The biaxial strain in the (0001) plane at which Ge3N4 (P6_3/m) reaches a chosen minimum direct gap

Using HSE06@PBE in GPAW, we calculate the minimum direct gap of Ge3N4 (P6_3/m) at several values of the biaxial strain in the (0001) plane until it reaches 4.108 eV, within 0.030 eV. All structures had been relaxed with PBEsol before the properties were calculated with a different method. Here the available settings are -3.6, -2.4, -1.2 and 0 %, and results exist for no others.

The first run, at -2.4 %, gives 4.028 eV.

Since the result is too low and a single point gives no direction, a second run at -1.2 % is needed. It yields 3.839 eV.

That step went the wrong way, so the next run is at -3.6 %, in the opposite direction, and gives 4.158 eV.

The target of 4.108 eV lies between the results for -3.6 % and -2.4 %, which are neighbouring settings, yet neither result is within the tolerance. The closer of the two is -3.6 %, with 4.158 eV, and a straight line between the two results reaches the target at about -3.1 %.